We looked for a crystal among 9 films with (110) faces whose surface energy is 3.124 J/m², with a tolerance of 0.100 J/m². Each candidate was calculated in turn with LDA in VASP 6.6.1.

From earlier calculations we already know the mean nearest-neighbour distance for every candidate. These values are shown here:

| candidate | crystal structure | film | mean nearest-neighbour distance (Å) |
|---|---|---|---|
| Nb(110) | bcc | 11.5 Å | 2.7479 |
| CoOsSb4(110) | P2/m | 11.3 Å | 2.4825 |
| TiAu4(110) | I4/m | 4.5 Å | 2.6850 |
| CsCl(110) | CsCl type | 8.4 Å | 3.4126 |
| AlNi(110) | CsCl type | 10.0 Å | 2.4179 |
| InCdAg(110) | Fmmm | 4.7 Å | 2.7752 |
| Cd2SeS(110) | P4/mmm | 8.2 Å | 2.6745 |
| Fe2CoNi(110) | P4/mmm | 5.1 Å | 2.3918 |
| AlRe2B2(110) | Cmmm | 11.7 Å | 2.0773 |

For films with (110) faces, a larger mean nearest-neighbour distance usually goes along with a lower surface energy, based on earlier results. This helped us choose the next candidate. For AlNi(110), our first candidate, we get a surface energy of 1.879 J/m². The result is too low. AlRe2B2(110), with a mean nearest-neighbour distance of 2.0773 Å, is a candidate with a smaller mean nearest-neighbour distance, and it gives 3.193 J/m². So this is the crystal we were looking for.